### Selecting one of the films that contain hafnium by ionisation energy

The aim was to find, among 8 films that contain hafnium, one whose ionisation energy is 7.350 eV to within 0.200 eV. I used LDA in VASP 6.6.1 and calculated one candidate at a time. The crystal structures come from an earlier relaxation with r2SCAN. For each candidate, the band gap is already known from earlier calculations. I collect these values in the following table.

```json
[
  {"candidate": "HfSiO4(110)", "crystal structure": "I4_1/amd", "film": "9.3 Å", "band gap (eV)": 4.4},
  {"candidate": "HfSnO4(100)", "crystal structure": "Cmmm", "film": "6.8 Å", "band gap (eV)": 1.7},
  {"candidate": "HfSnS4(110)", "crystal structure": "Imma", "film": "10.3 Å", "band gap (eV)": 1.1},
  {"candidate": "Hf2N2O(001)", "crystal structure": "C2/c", "film": "4.8 Å", "band gap (eV)": 0.4},
  {"candidate": "ZrHfC2(10-10)", "crystal structure": "R-3m", "film": "3.8 Å", "band gap (eV)": 0.3},
  {"candidate": "HfNbO4(100)", "crystal structure": "P-42_1m", "film": "9.6 Å", "band gap (eV)": 0.4},
  {"candidate": "Y2HfO5(001)", "crystal structure": "Cmcm", "film": "16.1 Å", "band gap (eV)": 3.1},
  {"candidate": "Na2HfZnO4(010)", "crystal structure": "C2/m", "film": "7.8 Å", "band gap (eV)": 1.5}
]
```

For films that contain hafnium, earlier results indicate that a larger band gap mostly goes with a higher ionisation energy, and I chose the candidates with this in mind. A first run for ZrHfC2(10-10) gives 3.873 eV. The result lies below the target, so the next candidate was Y2HfO5(001), with a larger band gap of 3.1 eV. Its result is 4.710 eV. Too low, so I looked for a larger band gap and took HfSiO4(110) (4.4 eV). The result is 8.192 eV. I made three runs in total and did not find the crystal I was looking for. By the rule behind the search and the values obtained, its band gap should lie between 3.1 eV and 4.4 eV. None of the candidates left untried falls in that window. The nearest value came from HfSiO4(110), with 8.192 eV.